Search over biaxial strain in the (001) plane for a target band gap in MgAl2O4 (spinel)

Task: find the biaxial strain in the (001) plane at which the band gap of MgAl2O4 (spinel) reaches 7.904 eV, within 0.020 eV. Calculations use PBE0@PBE in GPAW 26.7.0. Relaxation of the structures had been done separately with PBEsol. The search is confined to -4.5, -3, -1.5 and 0 %, since runs are possible at these settings only.

A first run at -3 % gives a value of 8.026 eV. The value exceeds the target. To establish which way to go, a run at -4.5 % follows. It gives 8.138 eV.

A straight line through the last two runs reaches the target at about -1.4 %. The nearest available setting, -1.5 %, gives 7.914 eV. The search ends here, since the result is close enough to the target. Total: three runs.